The question addressed here is which biaxial strain in the (100) plane yields a maximum zone-centre phonon frequency without LO shift of 418 cm⁻¹ for Bi2SeO2 (I4/mmm), within 1 cm⁻¹. It is answered by PBEsol calculations in the unnamed code. Runs can be carried out at 0, +1, +2 and +3 % and at no other settings.

At 0 %, a value of 431 cm⁻¹ is obtained. Since the value at the extreme setting used first was too high, the search was continued on the only remaining side, with +2 %. A value of 423 cm⁻¹ was obtained. The straight line through the two latest values crosses the target at roughly +3.2 %. Accordingly, +3 % is chosen as the nearest available setting, and 418 cm⁻¹ is obtained. This is within the tolerance of the target, 418 cm⁻¹, and the search was ended after three runs.